For AlP (zinc blende), we search for the pressure that gives a band gap of 1.363 eV within 0.008 eV. The runs use PBEsol in SIESTA 5.4.2. Calculations are available only at 0, 2, 4, 6 and 8 GPa.

A first run at 6 GPa yields 1.298 eV.

This is too low. One run does not show which way to go. A second run at 4 GPa gives 1.337 eV.

Drawing a straight line through the last two results points to about 2.7 GPa. At the nearest setting, 2 GPa, the result is 1.378 eV.

Between the neighbouring settings 2 GPa and 4 GPa, the result passes through the target of 1.363 eV. Neither setting is within the tolerance. The nearest result is 1.378 eV at 2 GPa. By linear interpolation, the target would be reached at about 2.7 GPa.